## Searching over the share of Zr replaced by Hf for a chosen density of ZrPbS3 (Pnma)

The question is at which share of Zr replaced by Hf the density of ZrPbS3 (Pnma) reaches 7.245 g/cm³, within 0.070 g/cm³. I answered it with calculations using LDA in GPAW. The available runs are at 0, 25, 50, 75 and 100 %, and computing at any other setting was not possible.

The first run, at 0 %, gives 5.892 g/cm³.

With the first run at the end of the range already too low, the search could only move one way. Running 25 % gave 6.231 g/cm³.

Based on a straight line through the previous two runs, about 100 % should do it. Running at 100 %, the nearest option, gives 7.255 g/cm³.

That matches 7.245 g/cm³ within tolerance, so the search is done.